Which of 10 crystals that contain gallium has a band gap of 1.297 eV, within 0.100 eV? Candidates are calculated one by one with PBE in Quantum ESPRESSO.

For all candidates, the mean atomic mass is available beforehand:

```
candidate	structure	mean atomic mass (u)
GaIn2As2N	I-4m2	77
Ga8Te3Se2S3	P4mm	75
Ga6SbAs3PN	Cm	67
AlGa2In3P6	Pm	58
Al5GaWO12	P1	31
Sr2GaSbO6	I4/m	46
Al2GaAsP2	Cm	43
Ga3InAs4	Pm	78
La2ScGaO6	P4/mmm	49
AlGa6InN8	P-42m	42
```

The choice rests on earlier results for crystals that contain gallium. There, the band gap is mostly smaller where the mean atomic mass is higher. Starting with Al2GaAsP2 gives 1.573 eV. The last result is above the target, so the search moves to a higher mean atomic mass. Sr2GaSbO6, with 46 u, gives 1.322 eV. That matches 1.297 eV within the tolerance, so this is the crystal.